Which of 11 crystals that contain antimony has a minimum direct gap of 3.29 eV, within 0.10 eV? The minimum direct gap is calculated for one candidate at a time with HSE06 in the unnamed code. Structures had previously been relaxed with PBE. Known values of mean atomic mass for the candidates are as follows.

```
candidate   structure  mean atomic mass (u)
V2MnCoSb2         R3m                  76.5
Al6Sb3As2P       P31m                  59.0
AuSbO2           R-3m                  87.7
Sr4AlSbO8        C2/m                  44.8
KSbO3             R-3                  41.8
VGe2SbO6         Amm2                  41.4
Cd2Sb2O7         C2/m                  52.8
AlSb         wurtzite                  74.4
Ba3SbN       P6_3/mmc                 109.6
Ga3In2Sb5          C2                 104.8
Ca2GaSbO6      P4/mmm                  36.8
```

In earlier results for crystals that contain antimony, those with a higher mean atomic mass mostly showed a smaller minimum direct gap. Candidates are chosen with this in mind.

Calculation begins with VGe2SbO6, whose minimum direct gap is 2.60 eV. Too low, so the search turns to a lower mean atomic mass, choosing Ca2GaSbO6 (36.8 u), which gives 3.29 eV. This meets the target of 3.29 eV within the tolerance, so the crystal is the one looked for.